Among 11 crystals with the half-Heusler structure, the aim is to find one with a minimum direct gap of 1.9 eV, within 0.1 eV, by calculating the minimum direct gap with LAK in VASP for one candidate after another.

Listed below is the mean nearest-neighbour distance of each candidate, taken from earlier calculations.

| candidate | mean nearest-neighbour distance (Å) |
|---|---|
| TiAlAu | 2.6497 |
| ZrAlAu | 2.7487 |
| TiNiSi | 2.4235 |
| HfPtSi | 2.6407 |
| HfAlAu | 2.7231 |
| HfNiSn | 2.6685 |
| TaRuBi | 2.7506 |
| TiPtSi | 2.5564 |
| ScNiSb | 2.6676 |
| LiAlSi | 2.5623 |
| TaRuP | 2.5436 |

Since earlier results for crystals with the half-Heusler structure show a larger mean nearest-neighbour distance mostly going with a smaller minimum direct gap, the candidates are chosen accordingly.

The search starts with TiAlAu, which gives 1.1 eV.

That is too low, so a crystal with a smaller mean nearest-neighbour distance comes next: TaRuP, whose mean nearest-neighbour distance is 2.5436 Å. It gives 1.9 eV.

The crystal thus meets the target within the tolerance, and the search ended.